**The strain normal to the plane of GeTe (R3m) as a function of biaxial strain in the (0001) plane: locating a target value**

At what biaxial strain in the (0001) plane does the strain normal to the plane of GeTe (R3m) reach 1.911 %, to within 0.200 %? We answer this with PBEsol calculations in VASP 6.6.1. Since calculations could be done at -2, -1, +1 and +2 % only, the question must be answered among these values.

At +2 %, the starting point, the result is -1.822 %. The value so far is too low. Since a crystal that is stretched in a plane usually gets thinner across it, the next setting to try is +1 %, which gives -0.922 %. The linear estimate from the last two runs is about -2.1 %. The nearest setting we can use is -2 %, giving 1.908 %. The run at -2 % gives 1.908 % and so meets the target. In total we needed three runs.